## Search over strain along [010] under uniaxial stress for a target uniaxial stress in ZnP2O6 (Cc)

The aim is to find the strain along [010] under uniaxial stress that brings the uniaxial stress of ZnP2O6 (Cc) to -0.653 GPa, within 0.060 GPa. We answer this with PBEsol in VASP 6.6.1. The available settings are limited to -1, -0.5, +0.5 and +1 %.

We start at +1 % and obtain 0.679 GPa. So far the result is too high. From physics, more stretching needs more tensile stress. This points to +0.5 %, and the run gives 0.342 GPa. A straight line through the last two runs reaches the target at about -0.98 %. The nearest available setting is -1 %, which gives -0.616 GPa. The search therefore ends after three runs, since the result falls within the tolerance.